**Strain along [001] under uniaxial stress as a route to a target transverse strain in WMoSi4 (C2/m)**

At which strain along [001] under uniaxial stress does the transverse strain of WMoSi4 (C2/m) reach 0.6 %, within 0.1 %? Calculations with PBEsol in VASP answer this. Runs could be performed at -3, -1.5, +1.5 and +3 % and at no other settings.

Starting at +1.5 %, the value obtained is -0.3 %.

The value so far was too low. Since a crystal that is stretched in one direction usually shrinks across it, the next run moved to -3 %, which gave 0.6 %.

That result is within the tolerance, and no further runs were needed.